The search covers 9 crystals that contain tellurium. Sought: a band gap of 1.070 eV within 0.070 eV, calculated with HSE06 in VASP 6.6.1, one candidate per run. The crystal structures were relaxed beforehand with PBEsol.

Candidates with their known mean atomic mass:

```
candidate,structure,mean atomic mass (u)
HgPb2Te3,P-3m1,166.30
Gd2TeO2,I4/mmm,94.82
Zn4Te2SeS,P-42m,78.47
Sc2GeTe2Se2,Imm2,82.24
Hg4TeS3,P3m1,128.27
KNaGa2Te4,I422,88.99
Cd3TeSe2,P-3m1,103.80
Na2Ga2Te3Se,Fmm2,80.90
RbYTeO,Pmm2,79.49
```

Among crystals that contain tellurium, those with a higher mean atomic mass have mostly had a smaller band gap in earlier results. The choice follows this trend. Run 1: HgPb2Te3. Result 0.000 eV. A lower mean atomic mass should raise the result. Candidate Hg4TeS3 (128.27 u) gives 0.000 eV. Since the value is below the target, KNaGa2Te4 follows, with its lower mean atomic mass of 88.99 u. It gives 1.084 eV. This crystal meets the target within tolerance, found after three runs. End of search.